At which strain along [0001] under uniaxial stress does the density of ScNi5 (P6/mmm) come to 7.32 g/cm³, within 0.01 g/cm³? This is found out here by a series of calculations with PBE, carried out in VASP. The choice of settings is limited, since a run can be set up only at -2.4, -1.6, -0.8 and 0 %.

A value of 7.26 g/cm³ is found in the first run, which is made at 0 %.

The result obtained so far is too low. This can be corrected by using the fact that stretching a crystal usually lowers its density. On that basis -1.6 % is chosen, giving 7.32 g/cm³.

The target is therefore met within the tolerance, and the search ends here after two runs.